Using PBE in Quantum ESPRESSO 7.5, I search for the shear strain between [1-100] and [11-20] that gives Al2InAsP2 (P3m1) a band gap of 0.828 eV, with a tolerance of 0.010 eV. In this workflow I am limited to the settings 0, +1.12, +2.25 and +3.38 %.

The first run, at +2.25 %, gives 0.687 eV. This is too low. To learn which way to move, I run a second point at +3.38 %, which gives 0.613 eV.

The straight line through the last two results crosses the target at about +0.1 %. At the nearest setting, 0 %, I get 0.822 eV. This result is close enough to the target of 0.828 eV, and I end the search after three runs.